This page tracks a search: what strain along [0001] under uniaxial stress brings the minimum direct gap of RbSn2P3O12 (R-3) to 4.870 eV, to within 0.007 eV? The calculations use LAK in VASP. All structures come from a prior relaxation with r2SCAN. Only -0.8, 0, +0.8 and +1.6 % are available as settings for the runs.

We start at 0 % and get 4.826 eV. This is too low, and one run does not show which way to go, so we try +0.8 % next. It gives 4.777 eV. A straight line through the last two runs reaches the target at about −0.72 %. The nearest available setting is −0.8 %, which gives 4.870 eV. This lies within the tolerance, so the search stops here after three runs.